We ask at which biaxial strain in its plane the minimum direct gap of Pb2SeS (single layer) reaches 1.850 eV within 0.008 eV, and answer this with r2SCAN calculations in VASP. We compute this quantity only at -1.6, -0.8, 0, +0.8 and +1.6 %.

The search begins at 0 %, which yields 1.819 eV. Being too low, this result needs a second run to indicate the direction. At +1.6 %, we obtain 1.887 eV. A linear estimate from the last two runs puts the target near +0.73 %, so we run at +0.8 %, the closest available setting, and obtain 1.851 eV. This result lies within the tolerance, and the search ends.

For reference, the table below gives each run in chronological order.

| strain (%) | minimum direct gap (eV) |
|---|---|
| 0 | 1.819 |
| 1.6 | 1.887 |
| 0.8 | 1.851 |